CdZnS2 (P6_3mc): determination of the biaxial strain in the (10-10) plane that yields a target strain normal to the plane

The biaxial strain in the (10-10) plane at which the strain normal to the plane of CdZnS2 (P6_3mc) equals -1.97 % within 0.20 % is sought. Calculations are carried out with MACE-MPA-0+D3(BJ) in MACE. The available settings are limited to -2, -1, +1 and +2 %, and no runs are possible at other values.

The search is started at -1 %, where 1.07 % is found.

So far the result is too high. It is known that a crystal that is stretched in a plane usually gets thinner across it. The search is therefore moved to +2 %, and -2.00 % is obtained.

The search therefore ends, the target of -1.97 % having been reached within the tolerance after two runs.

Interpolating between the calculated points, the setting for exactly -1.97 % is estimated to be about +1.97 %.